The minimum direct gap of AlGa2Sb3 (I-4m2) is to be brought to 1.163 eV, within 0.010 eV, by choosing the biaxial strain in the (001) plane. Each run is an HSE06@PBE calculation in GPAW 26.7.0. Structural relaxation had been carried out beforehand with PBEsol. We may carry out runs at -3, -2, -1 and 0 % and at no intermediate or additional settings.

A first calculation at 0 % yields 1.025 eV. Since the first run was already at an end of the range and came out too low, all remaining settings lie on one side. -1 % is next and gives 1.162 eV. This falls within the tolerance, which ends the search.